# Screening crystals that contain aluminium for a wanted shear modulus

We are looking among 11 crystals that contain aluminium for one with a shear modulus of 28 GPa, to within 4 GPa. Each candidate is calculated separately with PET-OMat-S in UPET. Earlier calculations give the volume per atom for each candidate, as listed below.

| candidate | structure | volume per atom (Å³) |
|---|---|---|
| AlGa2As2P | I-4m2 | 22.703 |
| Al4PN3 | Amm2 | 12.868 |
| Al2AsP | P3m1 | 22.159 |
| TiAl3Co | P3m1 | 15.879 |
| Sc6AlInN8 | P2/m | 11.348 |
| LiAlC2O6 | R-3 | 9.014 |
| ZrTaAlC | P6_3mc | 15.858 |
| Al4GaSb5 | R3m | 30.192 |
| La2Al3Fe | R-3m | 21.217 |
| YSc2Al2N5 | C2/m | 11.036 |
| Sc4Al3N7 | Cm | 10.339 |

For crystals that contain aluminium, earlier results show a shear modulus that is mostly lower where the volume per atom is larger. We let this guide which candidate to try. We begin with Sc6AlInN8 and obtain 128 GPa. Above target, so we go to Al4GaSb5, whose volume per atom is larger at 30.192 Å³. Result: 28 GPa. This is within the tolerance, so the search ends with this crystal after two runs.